For 9 crystals with the zinc-blende structure, the question is which one reaches a minimum direct gap of 4.5 eV within 0.1 eV. One candidate after another is calculated with revPBE+D3(BJ), using CP2K. For each candidate, the mean nearest-neighbour distance is known from earlier calculations and is given here.

| candidate | mean nearest-neighbour distance (Å) |
|---|---|
| GeC | 1.9738 |
| CdS | 2.5314 |
| CdSe | 2.6408 |
| AlAs | 2.4308 |
| ZnS | 2.3156 |
| PbTe | 3.1319 |
| BN | 1.5561 |
| CdTe | 2.8096 |
| ZnTe | 2.6254 |

For crystals with the zinc-blende structure, earlier results indicate that the minimum direct gap is mostly smaller where the mean nearest-neighbour distance is larger. This trend guides the choice. Calculation begins with AlAs, which gives 2.3 eV. Since the result falls short of the target, the next candidate is GeC, with a smaller mean nearest-neighbour distance of 1.9738 Å. Its result is 4.2 eV. A smaller mean nearest-neighbour distance is needed after this low result, and BN, at 1.5561 Å, is calculated next, giving 8.9 eV. The search ended without a match. Based on the results gathered and the rule that guided the search, the wanted crystal was expected to have a mean nearest-neighbour distance between 1.5561 Å and 1.9738 Å, yet none of the untried candidates fell within that range. The closest result was that of GeC, at 4.2 eV.